# Finding the biaxial strain in the (0001) plane that gives Ga5SbAs2P2 (R3m) a desired volume per atom

To find out which biaxial strain in the (0001) plane gives Ga5SbAs2P2 (R3m) a volume per atom of 23.822 Å³, within 0.100 Å³, we carry out a series of GFN1-xTB calculations in tblite 0.8.0. Calculations are available only at the following settings: -3, -1.5, 0, +1.5 and +3 %.

The search opens with a run at 0 %, which gives 24.290 Å³.
The value so far is too high. Since stretching a crystal usually gives it more volume, the next setting to try is −3 %, which gives 23.268 Å³.
The last two runs, joined by a straight line, suggest about −1.4 %. We therefore try −1.5 %, the nearest available setting, which gives 23.775 Å³.
That is close enough to the target of 23.822 Å³, and the search stops.